This search goes through 12 crystals that contain molybdenum, calculating the formation energy of each in turn with r2SCAN+rVV10 in VASP 6.6.1, until one reaches -0.21 eV/atom within 0.02 eV/atom.

Known values of the mean nearest-neighbour distance, from earlier calculations, for each candidate:

```
candidate	structure	mean nearest-neighbour distance (Å)
NbMo2Te4Se2	P3m1	2.6833
WMoTeSeS2	P3m1	2.4878
Mo4TeSe3S4	Pm	2.4584
MoTe2	R3m	2.7240
WMoSn2Se8	Imm2	2.6328
W3MoTe8	P-6m2	2.7258
AgMo	CsCl type	2.7647
Ti2VMoSi8	C222	2.4898
AlOs2Mo	Heusler	2.6456
WMo3Se8	Imm2	2.5307
PdMoSe4	P2/m	2.5253
MoSnTe4	P2/m	2.7635
```

Earlier results for crystals that contain molybdenum show that those with a larger mean nearest-neighbour distance mostly have a higher formation energy. This guides the choice.

1. For PdMoSe4, the first candidate, the formation energy is -0.31 eV/atom.
2. With the value too low, WMo3Se8 is tried next for its larger mean nearest-neighbour distance of 2.5307 Å. Result: -0.72 eV/atom.
3. The result for WMo3Se8 moved away from the target, against the rule of thumb, so mean nearest-neighbour distance is not all that counts. The search goes on. With the value too low, WMoSn2Se8 is tried next for its larger mean nearest-neighbour distance of 2.6328 Å. Result: -0.31 eV/atom.
4. Linear estimate: a mean nearest-neighbour distance near 2.6577 Å. The closest remaining candidate is AlOs2Mo at 2.6456 Å, which yields -0.20 eV/atom.

This crystal is the one sought, matching -0.21 eV/atom. The search ends after four runs.